Finding the share of Ge replaced by C that gives Si7Ge4Sn3 (Cm) a chosen lattice parameter a

At which share of Ge replaced by C does the lattice parameter a of Si7Ge4Sn3 (Cm) reach 17.4256 Å? We allow a tolerance of 0.0600 Å and find the answer with PBE calculations in VASP. To answer this, we work with a short list of settings: 0, 25, 50 and 75 %. No other settings can be used for the runs.

We begin at 50 %. This first run gives 17.0432 Å. The value is below the target. With only one result, we do not yet know which direction raises it, so we try 0 % next and get 17.9029 Å.

A straight line through the last two runs reaches the target at about 28 %. The nearest setting available is 25 %, and it gives 17.4192 Å. This is close enough to the target of 17.4256 Å, so the search ends after three runs.